Which of 12 crystals of three elements has a Debye temperature of 311 K, within 10 K? The Debye temperature was calculated with optB88-vdW in SIESTA, one candidate at a time. Below, each candidate is listed with its volume per atom as found in earlier calculations.

\begin{tabular}{lr}
\hline
candidate & volume per atom (Å³) \\
\hline
La2PN (P4/mmm) & 23.6 \\
ZrHfN2 (P4/mmm) & 12.0 \\
Sc4GeTe7 (P-3m1) & 29.9 \\
KPbCl3 (cubic perovskite) & 36.5 \\
SrTaO3 (cubic perovskite) & 13.3 \\
CaTaO3 (cubic perovskite) & 12.9 \\
SrPbF4 (R-3m) & 16.8 \\
Sr3SnO (Pm-3m) & 27.2 \\
Y2InN3 (P-3m1) & 14.2 \\
ZnCd3O4 (Pm-3m) & 12.6 \\
Mg3Se2S (I-4m2) & 25.8 \\
BaSrF4 (R-3m) & 17.9 \\
\hline
\end{tabular}

Within crystals of three elements, the volume per atom and the Debye temperature have mostly moved in opposite directions in earlier results: a larger volume per atom, a lower Debye temperature. That helps decide where to look. A first calculation for BaSrF4 yields a Debye temperature of 326 K. Too high, so we looked for a larger volume per atom. The choice is La2PN, whose volume per atom is 23.6 Å³, and the result is 357 K. Here La2PN moved the result away from the target, against expectation from the rule of thumb. The volume per atom alone does not settle it, and we go on. Since the value is too high, the next candidate should have a larger volume per atom. That is Sr3SnO, at 27.2 Å³, and it yields 311 K. That settles it. This crystal is the one looked for, after three runs in total.